### Crystals that contain rhodium: finding a match for a target mean nearest-neighbour distance

Here we have 11 crystals that contain rhodium, and we want the one whose mean nearest-neighbour distance is 2.6108 Å, within 0.0300 Å. We'll compute mean nearest-neighbour distance candidate by candidate with PET-OMat-S in UPET. The table below gives the mean atomic mass for all candidates, known in advance.

```
candidate,structure,mean atomic mass (u)
Sc2FeCoRh2,C2/m,68.42
Rh3Ru,Cu3Au type,102.45
MnGaRh2,Heusler,82.62
PtRhO4,Cmmm,60.33
Co3Ni2CuRh2,Fmm2,70.44
Co2AgRh,P3m1,82.16
CoRh2O4,spinel,46.96
LaYGa4Rh6,P6/mmm,93.68
YRh2,cubic Laves,98.24
AlCuRh,P3m1,64.48
TaRhRu2,P4/mmm,121.50
```

Here's a helpful pattern: among crystals that contain rhodium, the mean atomic mass and the mean nearest-neighbour distance tend to rise together. A higher mean atomic mass mostly means a larger mean nearest-neighbour distance.

Starting with Sc2FeCoRh2, the result is 2.5746 Å.

This is too low. A crystal with a higher mean atomic mass is next. This is Co3Ni2CuRh2, with a mean atomic mass of 70.44 u. It gives 2.5299 Å.

So Co3Ni2CuRh2 took us further from the target, even though mean atomic mass said otherwise. Mean atomic mass is only a rough guide, and the search continues. Since the result is below the target, we pick Co2AgRh with its higher mean atomic mass of 82.16 u. That gives 2.5207 Å.

So Co2AgRh took us further from the target, even though mean atomic mass said otherwise. Mean atomic mass is only a rough guide, and the search continues. Since the result is below the target, we pick LaYGa4Rh6 with its higher mean atomic mass of 93.68 u. That gives 2.6335 Å.

So this is the crystal we were looking for.